# Looking through crystals that contain iridium for a crystal of the right mean nearest-neighbour distance

Among 13 crystals that contain iridium, the goal is a mean nearest-neighbour distance of 2.767 Å, within 0.020 Å. Candidates are calculated individually with SevenNet-l3i5 using SevenNet 0.13.0.

As a guide, the mean atomic mass of all candidates is listed here.

```
candidate	structure	mean atomic mass (u)
FeIr3	Cu3Au type	158
TaIr2MoSi2	Pmc2_1	120
CaIrS3	Cmcm	66
Al4Co2NiIr	Pmm2	60
BaSrIrO4	I4mm	69
NbIr	P4/mmm	143
Ta3NbIr4	I4/mmm	176
IrRu	R-3m	147
Al4CoNi2Ir	Pmmm	60
ScIr2	cubic Laves	143
PtIrSi2	Pmn2_1	111
NiIr5Si3Ge3	Imm2	110
TaIr3	Cu3Au type	189
```

Earlier results show that, for crystals that contain iridium, those with a higher mean atomic mass mostly have a larger mean nearest-neighbour distance. The choice of candidates follows this.

First up is Al4Co2NiIr, and its mean nearest-neighbour distance is 2.465 Å. Since the result is too low, I moved to a crystal with a higher mean atomic mass, namely TaIr2MoSi2 (120 u), which gives 2.468 Å. This is too low. Going to a higher mean atomic mass leads to TaIr3, at 189 u, which gives 2.777 Å. With this result the crystal counts as a match for 2.767 Å, and no further candidates need to be checked.